We want the biaxial strain in the (001) plane at which HgH4C4N2Cl2 (C2/m) has a density of 3.33 g/cm³, with a tolerance of 0.01 g/cm³. Each run is a PBE+D3(BJ) calculation in VASP. Runs can be done at -1.6, -0.8, 0, +0.8 and +1.6 %, and at no other setting.

The first setting tried is -0.8 %, which gives 3.44 g/cm³. The next run uses +0.8 % and gives 3.37 g/cm³. This choice follows from two facts: the value so far is too high, and stretching a crystal usually lowers its density.

A linear estimate from the last two runs puts the target near +1.71 %. We use the closest available setting, +1.6 %. It gives 3.33 g/cm³. The target is reached at +1.6 %, where the result is 3.33 g/cm³. This required three runs.